For Al2Ru (I4/mmm), I searched for the pressure that gives a lattice parameter a of 3.05 Å within 0.01 Å, using PBEsol in ABINIT 10.8.3. Only 0, 5, 10, 15 and 20 GPa can be run, and nothing in between.

At 0 GPa the result is 3.13 Å.

The last value is too high, and pressure usually shortens the lattice parameters. The next setting is therefore 5 GPa, with a result of 3.10 Å.

The last two runs, joined by a straight line, reach the target at roughly 13.3 GPa. At 15 GPa, the nearest possible setting, the result is 3.05 Å.

That is close enough to 3.05 Å to be within the tolerance, so no further runs are needed.

For reference, here are the runs in the sequence they were done.

| pressure (GPa) | a (Å) |
|---|---|
| 0 | 3.13 |
| 5 | 3.10 |
| 15 | 3.05 |